Calculations with r2SCAN in VASP are used to find the biaxial strain in the (0001) plane at which Si3Ge (P3m1) has a mean nearest-neighbour distance of 2.3874 Å, within 0.0040 Å. Runs are possible only at the following settings: -3, -1.5, 0, +1.5 and +3 %.

The search is started at 0 %, where 2.3690 Å is obtained.

The value obtained so far is too low. Since stretching a crystal usually moves its atoms apart, +3 % was run next, and 2.3976 Å was obtained.

By linear estimate, the target should be reached at about +1.9 %. The next run is therefore made at +1.5 %, which gives 2.3846 Å.

With this, 2.3874 Å is reached within the tolerance, and no further setting is tried.